The aim is to find, among 8 crystals of space group R-3m, one with a minimum direct gap of 1.315 eV, within 0.200 eV. Candidates are calculated one by one with HSEsol in the unnamed code. Atomic positions and cells were first relaxed with r2SCAN. For every candidate the mean atomic mass is known in advance:

| candidate | mean atomic mass (u) |
|---|---|
| Cs2O | 93.94 |
| Si3Ge2 | 45.90 |
| Ca3Ta2O8 | 46.93 |
| Zr4HfO10 | 46.89 |
| Sr3Ta2O8 | 57.90 |
| Ba3Ta2O8 | 69.38 |
| Ge2C3 | 36.26 |
| Y2GaInN4 | 52.30 |

Earlier results for crystals of space group R-3m suggest that a higher mean atomic mass usually comes with a larger minimum direct gap. The search uses this.

The first candidate is Ca3Ta2O8, with a minimum direct gap of 5.558 eV.

The result exceeds the target, so a crystal with a lower mean atomic mass follows. Ge2C3, with 36.26 u, gives 1.221 eV.

That matches 1.315 eV within the tolerance. The search stops after two runs.